This memo describes a search among 8 crystals that contain gallium for one with a volume per atom of 30.9 Å³, within 0.6 Å³. Candidates are calculated one by one with r2SCAN in VASP. Known values of the mean atomic mass for the candidates are as follows.

```
candidate     structure  mean atomic mass (u)
Al2Ga2SbAs2P       Ama2                  62.0
AlGa2BN4             Pm                  29.2
GaIn3N4              Cc                  58.8
AlGa2In3Sb6          Cm                 103.5
NbGa2W5           P-4m2                 143.9
Ga2CuAgSe4        I-42m                  78.3
GaIn3Te2Se2          C2                 103.4
Al2Ga5Sb4P3         R3m                  70.2
```

For crystals that contain gallium, earlier results indicate that the volume per atom is mostly larger where the mean atomic mass is higher. This trend is used to select the next candidate.

For Ga2CuAgSe4, the first candidate, the calculated volume per atom is 23.3 Å³.

With the result too low, a candidate with a higher mean atomic mass is selected, namely AlGa2In3Sb6 at 103.5 u. It yields 32.1 Å³.

A straight line through the last two results puts the target at a mean atomic mass of about 100.1 u. Of the remaining candidates, GaIn3Te2Se2 comes nearest (103.4 u), and it gives 30.6 Å³.

This is the crystal in question, and no further candidates are examined.